The target is an elastic constant C13 of 132.40 GPa for SnO2 (rutile), with an accepted deviation of 2.00 GPa. The required biaxial strain in the (001) plane is found from a series of PBEsol calculations in Quantum ESPRESSO 7.5. Runs are possible at the following settings only: 0, +0.75, +1.5 and +2.25 %.

The initial setting is 0 %, for which the calculation gives 144.11 GPa. The first run was made at the extreme setting of the range, and the value obtained there was too high. Only settings on one side remain, so +1.5 % is run next. It gives 127.20 GPa. The last two runs are joined by a straight line, which meets the target at roughly +1.04 %. A run at +0.75 %, the nearest available setting, yields 135.50 GPa. A setting within the tolerance is not found. The results for the adjacent settings +0.75 % and +1.5 % lie on either side of the target of 132.40 GPa, each outside the tolerance. Of the two, +0.75 % is closer, at 135.50 GPa. The target is estimated to be reached at about +1.03 % by a straight line between them.

The runs are summarized in the following table in chronological order.

\begin{tabular}{lr}
\hline
strain (\%) & C13 (GPa) \\
\hline
0 & 144.11 \\
1.5 & 127.20 \\
0.75 & 135.50 \\
\hline
\end{tabular}